# Reaching a chosen lattice parameter c in Ga5InAs3P3 (P3m1) by adjusting pressure

Our aim is to tune the pressure until the lattice parameter c of Ga5InAs3P3 (P3m1) equals 19.48 Å within 0.02 Å, with every step computed using GFN1-xTB in tblite 0.8.0. The calculations, however, can only be carried out at 0, 1.5, 3 and 4.5 GPa, and at no other settings.

A first calculation at 0 GPa returns 19.80 Å. The result up to this point is too high. It is known that pressure usually shortens the lattice parameters, so the setting has to be shifted accordingly, and with 1.5 GPa the calculation gives 19.66 Å. A straight line through the last two runs reaches the target at about 3.4 GPa. The nearest available setting is 3 GPa, and there the result is 19.49 Å. Since this is within the tolerance, no further runs are needed, and the search ends after three runs.